**Finding the biaxial strain in the (010) plane at which Si2GeC (Cm) reaches a target volume per atom**

We look for the biaxial strain in the (010) plane that brings the volume per atom of Si2GeC (Cm) to 15.4 Å³ (tolerance 0.1 Å³), using PBEsol in GPAW 26.7.0. Runs are possible only at -2, -1, 0, +1 and +2 %.

Starting at 0 %, the calculation returns 15.0 Å³. With the value too low, the search turns to +1 %, because stretching a crystal usually gives it more volume. The run gives 15.2 Å³. A straight line through the last two results puts the target at roughly +2.0 %. At +2 %, the nearest setting available, the value is 15.4 Å³. That is within the tolerance. The search ends after three runs.